## Strain along [010] under uniaxial stress required for a target volume per atom of Ga7InAs3P5 (Cm)

Target: a volume per atom of 23.38 Å³ for Ga7InAs3P5 (Cm), within 0.02 Å³, set by strain along [010] under uniaxial stress. Runs use GFN1-xTB in tblite. The choice of setting is restricted to -1, 0, +1 and +2 %.

The first run, at 0 %, gives 23.17 Å³.

So far the value is too low, and stretching a crystal usually gives it more volume. This points to +1 %, which gives 23.28 Å³.

A linear estimate from the last two runs puts the target near +1.9 %. The closest setting available is +2 %, which gives 23.38 Å³.

The result is within the tolerance, so the search stops here, after three runs.

The runs above are tabulated in the order made.

```
strain (%)  volume per atom (Å³)
0                          23.17
1                          23.28
2                          23.38
```